To find which of 14 crystals of space group I-4 that contain indium reaches a volume per atom of 23.83 Å³ to within 0.50 Å³, candidates were calculated in turn using PBE as implemented in VASP. The candidates are listed below together with their known mean atomic masses.

```
candidate     mean atomic mass (u)
ZnIn2Te4                       115
KIn2AgSe4                       87
Dy4ErMn6In18                   111
ZnIn2Se4                        87
In2CdTe4                       122
AlInAg2Te4                     108
VInCd2As4                       86
LiIn2CuS4                       54
GaInAg2Se4                      90
GaInCu2Te4                     103
ZnIn2S4                         60
GaInAg2Te4                     114
InTlCu2Se4                      95
GaInAg2S4                       66
```

Among crystals of space group I-4 that contain indium, a higher mean atomic mass has in earlier results mostly gone with a larger volume per atom, which served as a guide in choosing the next candidate.

A calculation for VInCd2As4, the first candidate, yields 27.25 Å³. This is too high, so a crystal with a lower mean atomic mass is taken next: GaInAg2S4, with a mean atomic mass of 66 u. It gives 23.64 Å³. This crystal is therefore the one that was sought, and the search ended there.